## Screening crystals of space group C2/m by formation energy

Among 11 crystals of space group C2/m, we seek one with a formation energy of −0.8672 eV/atom within 0.0600 eV/atom. The calculations use PBE as implemented in SIESTA, one candidate at a time.

Previous calculations provide the volume per atom for all candidates. The table below collects them.

```
candidate  volume per atom (Å³)
Ga2Ni3Sb2                 17.36
FePt3                     14.99
Bi4PClO4                  19.74
FeNi3                     11.06
CsYAg8                    26.97
ZnCuO2                     9.89
FePd3                     14.74
ZnSnO3                    12.92
Na2RuO3                   11.62
In3Sn2                    28.34
Sc5InN6                   11.83
```

Earlier results for crystals of space group C2/m show that a larger volume per atom mostly goes with a higher formation energy. This trend guides the choice of candidates. The search begins with In3Sn2. Its formation energy is 0.0347 eV/atom. Since the value is above the target, we try Bi4PClO4, with a smaller volume per atom of 19.74 Å³. This gives −0.8906 eV/atom. This lies within the tolerance, so this crystal is the one looked for.